**Tuning the band gap of ZnTe (zinc blende) by shear strain between [110] and [001]**

Calculations with r2SCAN+D3(BJ) in GPAW 26.7.0 were used to determine at which shear strain between [110] and [001] the band gap of ZnTe (zinc blende) came to 1.78 eV, within 0.01 eV. Runs could be performed only at 0, +1.5, +3 and +4.5 %.

The first run, at 0 %, gave 1.96 eV. At the outermost setting the value was too high. This left the settings on one side only, and of these +3 % was taken next. It gave 1.84 eV. A linear estimate from the last two runs put the target at about +4.5 %, so the next run was made at the nearest available setting, +4.5 %. It gave 1.78 eV. The search was therefore finished, having reached 1.78 eV within the tolerance.